The aim here is to find the share of Mo replaced by Ta at which Mo (bcc) has a mean nearest-neighbour distance of 2.80 Å, give or take 0.01 Å. Each run uses PBE in SIESTA. The available settings are limited to 0, 25, 50, 75 and 100 %.

The first run, at 0 %, gives 2.74 Å.

Run one used an extreme setting, and its value was too low. That leaves settings on one side only, and 50 % comes next, giving 2.80 Å. Close enough to 2.80 Å, so no further runs are needed.